Target: a density of 4.40 g/cm³ for Si3Ge3SnC (Cm), within 0.01 g/cm³. Variable: biaxial strain in the (001) plane. Method: PBEsol in GPAW. The calculations can be done at -1.5, 0, +1.5 and +3 % and at no other setting.

A first calculation at +1.5 % yields 4.48 g/cm³. Because stretching a crystal usually lowers its density and the current value is too high, the next setting to try is +3 %. This yields 4.39 g/cm³.

The tolerance is met. The search stops here. By interpolation, the value would be exactly 4.40 g/cm³ at about +2.83 %.